Which of 12 films with (100) faces has a band gap of 0.45 eV, to within 0.10 eV? Candidates are calculated one after another with PBEsol in the unnamed plane-wave code. The table below shows the mean nearest-neighbour distance of each candidate, as obtained in earlier calculations.

| candidate | crystal structure | film | mean nearest-neighbour distance (Å) |
|---|---|---|---|
| Zr2WSi2(100) | P4/mbm | 6.7 Å | 2.5773 |
| Bi2SeO2(100) | I4/mmm | 3.9 Å | 2.2662 |
| Al3NiRu(100) | I4mm | 7.6 Å | 2.4604 |
| CaSO4(100) | Cmcm | 3.5 Å | 1.6318 |
| Na3VO4(100) | I-42m | 10.0 Å | 1.9037 |
| ZrTiN(100) | Cmmm | 3.5 Å | 2.1014 |
| V2CuO6(100) | P-1 | 6.9 Å | 1.7080 |
| Hf2Pd(100) | I4/mmm | 4.9 Å | 2.7940 |
| WMoSi4(100) | C2/m | 7.8 Å | 2.5286 |
| AlB2PN2(100) | Imm2 | 5.1 Å | 1.5526 |
| Sr2ZnCu2S2O2(100) | I4/mmm | 6.0 Å | 2.2311 |
| LiGeBO4(100) | I-4 | 4.5 Å | 1.5705 |

Earlier results for films with (100) faces show that those with a larger mean nearest-neighbour distance mostly have a smaller band gap. This trend guides the choice of the next candidate. The search begins with Na3VO4(100), for which the calculated band gap is 2.80 eV. That is too high, so the next candidate has a larger mean nearest-neighbour distance: WMoSi4(100), at 2.5286 Å. It gives 0.00 eV. A straight line through the last two results puts the target at a mean nearest-neighbour distance of about 2.4282 Å. Among the remaining candidates, Al3NiRu(100) comes nearest, with 2.4604 Å, and it gives 0.00 eV. With the value too low, Sr2ZnCu2S2O2(100) is chosen next for its smaller mean nearest-neighbour distance of 2.2311 Å. The calculation returns 0.42 eV. This lies within the tolerance around the target of 0.45 eV, so this crystal is the one sought. The search required four runs.